Which of 11 crystals of space group Pa-3 has a band gap of 4.1 eV, to within 0.2 eV? The band gap is calculated with PBEsol in the unnamed plane-wave code, one candidate at a time.

Each candidate's mean atomic mass is available in advance, and the values are set out below.

| candidate | mean atomic mass (u) |
|---|---|
| GaAs | 72.3 |
| Bi2Pt | 204.3 |
| AuSb2 | 146.8 |
| MgO2 | 18.8 |
| SnO2 | 50.2 |
| MgF2 | 20.8 |
| FeS2 | 40.0 |
| IrO2 | 74.7 |
| PtSb2 | 146.2 |
| ZnO2 | 32.5 |
| PtAs2 | 115.0 |

Earlier results for crystals of space group Pa-3 show that those with a higher mean atomic mass mostly have a smaller band gap. We use this to guide the choice. The first candidate is Bi2Pt, whose band gap comes out at 0.0 eV. The target has not been reached, and so the next choice is IrO2, with a lower mean atomic mass (74.7 u). This gives 0.0 eV. Too low, so a lower mean atomic mass is wanted. We take MgO2 (18.8 u), which yields 4.0 eV. MgO2 meets the target with 4.0 eV, after three runs.